Setting the volume per atom of Ta (bcc) through the choice of pressure

We look for the pressure that brings the volume per atom of Ta (bcc) to 16.181 Å³, to within 0.070 Å³, with AM05 calculations run in VASP. The available settings are 0, 5, 10 and 20 GPa, and no others.

The first run, at 5 GPa, gives 17.197 Å³. So far the result is too high, and pressure lowers the volume per atom. The search therefore moves to 20 GPa and obtains 16.213 Å³. The result is close enough to 16.181 Å³, and the search ends here.